**Search over pressure for a target volume per atom in GePbB2C (Ima2)**

The aim here is to find the pressure at which GePbB2C (Ima2) has a volume per atom of 13.4 Å³, within 0.1 Å³. The volume per atom was calculated with MACE-MPA-0 in MACE 0.3.16. The setting can take only the values 0, 3, 6, 9 and 12 GPa, and no other values were available for the calculations.

Starting at 0 GPa, we obtain 15.9 Å³.

Our value is too high. We know that pressure lowers the volume per atom, so the next setting to try is 6 GPa, and it yields 14.3 Å³.

Fitting a straight line to the last two points gives an estimate of about 9.4 GPa. The next run is at the nearest available setting, 9 GPa, and gives 13.8 Å³.

A straight line through the last two runs reaches the target at about 11.4 GPa. The nearest available setting is 12 GPa, which gives 13.4 Å³.

The result falls within the tolerance, which completes the search after four runs.